Al5GaSb3As3 (Pm): adjusting strain along [001] under uniaxial stress to obtain a required volume per atom

The volume per atom of Al5GaSb3As3 (Pm) is to be brought to 26.039 Å³, within 0.010 Å³, by adjusting the strain along [001] under uniaxial stress. All runs use PBEsol in VASP 6.6.1. The runs were restricted to 0, +0.5, +1 and +1.5 %, and no other settings can be evaluated.

The first run, at +0.5 %, gives 26.012 Å³.
At this stage the result is too low. It is known that stretching a crystal usually gives it more volume. The search therefore moves to +1 %, where the value is 26.086 Å³.
No available setting meets the tolerance. The target of 26.039 Å³ lies between the results for +0.5 % and +1 %, which are neighbouring settings, yet neither result is close enough. The nearest is +0.5 %, with 26.012 Å³. Linear interpolation between the two results reaches the target at about +0.68 %.